Matching a desired mean nearest-neighbour distance among crystals that contain lanthanum

Which of 10 crystals that contain lanthanum has a mean nearest-neighbour distance of 2.7053 Å, within 0.0500 Å? To find out, the mean nearest-neighbour distance is calculated with PBEsol in VASP, one candidate at a time. The following table gives the known mean atomic mass for every candidate.

```
candidate	mean atomic mass (u)
La2SbO2 (I4/mmm)	86.32
La2MnCoSiGe (Pmm2)	82.07
LaAl2FeO6 (P4/mmm)	34.47
CaLaScO4 (I4mm)	41.13
LaYAl6 (P-6m2)	48.71
NaLaTi2O6 (I-42m)	35.36
La2SiGeO7 (Cm)	44.59
LaSmSb2Te2 (P4mm)	131.33
Cs2NaLaCl6 (Fm-3m)	64.04
LaMg3 (Fm-3m)	52.96
```

The choice is guided by a trend seen in earlier results for crystals that contain lanthanum: those with a higher mean atomic mass mostly have a larger mean nearest-neighbour distance as well.

1. The calculation begins with LaAl2FeO6 and returns 1.9815 Å.
2. The result falls short, which calls for a crystal with a higher mean atomic mass. The choice falls on La2MnCoSiGe, at 82.07 u, and the calculation gives 2.5627 Å.
3. Joining the last two results with a straight line points to a mean atomic mass of about 93.75 u. Among those still untried, La2SbO2 (86.32 u) is nearest, and its result is 2.5989 Å.
4. Being too low, the result points towards a higher mean atomic mass, so LaSmSb2Te2 is tried next. Its mean atomic mass is 131.33 u, and it yields 3.1399 Å.

After four runs, the search ends without a match. Judging by the results gathered so far and the rule that steered the search, the crystal we are looking for should have its mean atomic mass somewhere between 86.32 u and 131.33 u, yet none of the candidates still untried falls in that window. The nearest result came from La2SbO2, at 2.5989 Å.